The question is what strain along [001] under uniaxial stress brings the density of HfTaN2 (Amm2) to 14.26 g/cm³, give or take 0.01 g/cm³. It is settled by PET-OMat-S calculations in UPET 0.3.1. The choice is restricted to 0, +1, +2 and +3 %.

Starting at 0 %, the value comes out at 14.40 g/cm³. The value so far is too high. Since stretching a crystal usually lowers its density, the next setting is +2 %, on the side this points to. It gives 14.26 g/cm³. This lies close enough to the target of 14.26 g/cm³, and the search stops after two runs.